### Steering GaIn3N4 (Cm) towards a target in-plane stress through the biaxial strain in the (001) plane

At what biaxial strain in the (001) plane does the in-plane stress of GaIn3N4 (Cm) reach -2.92 GPa, to within 0.50 GPa? Calculations with PBE in the unnamed plane-wave code answer the question. Only certain settings are open to the calculations here, namely -2.4, -1.2, +1.2 and +2.4 %.

The opening run is made at +1.2 % and returns 2.51 GPa. At this point the value is too high. It is well established that more stretching needs more tensile stress, so -2.4 % is the sensible next step. It gives -5.54 GPa. If the last two results are joined by a straight line, the target lies at about -1.2 %. The nearest setting available, -1.2 %, gives -2.69 GPa. This falls within the tolerance of the target, and the search ends after three runs.